**Picking one of the crystals that contain lithium by its Debye temperature**

This search covers 9 crystals that contain lithium. The aim is a Debye temperature of 256.92 K, within 10.00 K, calculated with PBE+D3(BJ) in CP2K, one crystal after another.

Earlier calculations supply the volume per atom of the candidates. They appear in the following table.

```
candidate	structure	volume per atom (Å³)
LiAgSe	half-Heusler	19.28
K3LiI4	Pm-3m	39.59
LiAgTe	half-Heusler	22.97
Ca2LiGa	Heusler	25.14
LiPb	CsCl type	21.65
LiIn2CuTe4	I-4	31.09
LiCl	rock salt	15.91
Ca2LiTl	Heusler	27.45
LiZnAs	half-Heusler	16.88
```

The choice follows a trend from earlier results: in crystals that contain lithium, the volume per atom and Debye temperature mostly move in opposite directions, so a larger volume per atom points to a lower Debye temperature.

Starting candidate LiPb. Result: 154.02 K.

We need a higher value and turn to LiCl, with a smaller volume per atom of 15.91 Å³. It returns 467.37 K.

A straight line through the last two results puts the target at a volume per atom of about 19.77 Å³. Of the candidates left, LiAgSe comes nearest (19.28 Å³) and gives 216.24 K.

Linear estimate: a volume per atom of about 18.73 Å³. Nearest remaining candidate: LiZnAs (16.88 Å³). Result: 392.76 K.

The search ends with no match after four runs. Judging by the results and the guiding rule, the wanted volume per atom lies between 16.88 Å³ and 19.28 Å³, but the untried candidates offer nothing there. The best result remains 216.24 K for LiAgSe.